The aim of this search is to find the biaxial strain in the (001) plane at which the in-plane stress of Cs2BrCl (P4/mmm) reaches -0.86 GPa, within 0.10 GPa. Each setting is checked by a calculation with PBEsol in Quantum ESPRESSO. The available settings are -3, -1.5, +1.5 and +3 %, and runs at any other setting are not possible.

The search begins at -3 %, where the calculation gives -1.23 GPa. The value obtained so far is too low. Because more stretching needs more tensile stress, the search moves to +1.5 %, which gives 0.55 GPa. A straight line through the last two runs reaches the target at about -2.1 %. The nearest available setting is -1.5 %, which gives -0.59 GPa. The search ends without a setting that satisfies the tolerance. Its best result comes from -1.5 %, at -0.59 GPa. Since the target of -0.86 GPa falls between the values for the adjacent settings -3 % and -1.5 %, a linear estimate between them puts the matching setting near -2.1 %.